The target is a Fermi velocity of 3.566 ×10⁵ m/s for TiRh (P4/mmm), with a tolerance of 0.009 ×10⁵ m/s. Runs with r2SCAN in VASP 6.6.1 are made at different values of the biaxial strain in the (001) plane until it is met. The accessible settings are limited to 0, +1.2, +2.4 and +3.6 %.

Starting at 0 %, the calculation returns 3.751 ×10⁵ m/s. The first run used an extreme setting, and its value was too high. Only settings on one side therefore remain. The next run uses +2.4 %. It gives 3.619 ×10⁵ m/s. Fitting a straight line through the last two runs suggests about +3.4 %. At +3.6 %, the nearest available setting, the value is 3.569 ×10⁵ m/s. This lies within the tolerance of the target, and the search ends.

The complete sequence of runs is given in the table that follows.

```
strain (%),mean Fermi velocity (×10⁵ m/s)
0,3.751
2.4,3.619
3.6,3.569
```